This section finds the pressure at which the band gap of CSO (R3m) comes to 5.1 eV, within 0.1 eV, using calculations with HSE06+D3 in VASP. Calculations are available only at 0, 2, 4, 6 and 8 GPa.

The calculation at 0 GPa, the first in the series, gives 6.2 eV. At the first setting, which lies at the edge of the range, the value was too high. The search continues on the only side left, with 4 GPa, and the result is 5.5 eV. A straight line through the last two runs reaches the target at about 6.3 GPa. The nearest available setting is 6 GPa, which gives 5.3 eV. A linear estimate from the two latest runs gives about 8.0 GPa. Running at 8 GPa, the closest available setting, yields 5.1 eV. This meets the target of 5.1 eV within the tolerance, which ends the search.